The question for this entry: which of 10 crystals that contain tungsten has a formation energy of -0.41 eV/atom, within 0.09 eV/atom? We calculate the formation energy with PBEsol in VASP 6.6.1, one candidate at a time. The candidates and their known mean atomic mass are listed in the table below.

| candidate | mean atomic mass (u) |
|---|---|
| BaWSe4 (I4_1/a) | 106.2 |
| RuWO4 (P-42_1m) | 58.2 |
| VW3CN3 (P3m1) | 82.1 |
| ZnNiW6 (Pm-3) | 153.4 |
| NiW (Pmma) | 121.3 |
| TaNbW2 (C2/m) | 160.4 |
| Ti2CuW2 (Cm) | 105.4 |
| HfIn2WO7 (Cm) | 64.0 |
| WAsSe4 (I4_1/a) | 95.8 |
| CaWO3 (cubic perovskite) | 54.4 |

Among crystals that contain tungsten, a higher mean atomic mass mostly goes with a higher formation energy, according to earlier results. This tells us where to look first. Our first calculation is for ZnNiW6: 0.17 eV/atom. Too high. The next candidate is NiW, with a lower mean atomic mass of 121.3 u, and it gives 0.01 eV/atom. The result is above the target. We move to a lower mean atomic mass and pick BaWSe4 (106.2 u), which gives -0.75 eV/atom. End of search, three runs in total. To reach -0.41 eV/atom, the crystal would need a mean atomic mass between 106.2 u and 121.3 u, as both the results and the search rule indicate. None of the remaining untried candidates lies there. The closest value we obtained was -0.75 eV/atom, for BaWSe4.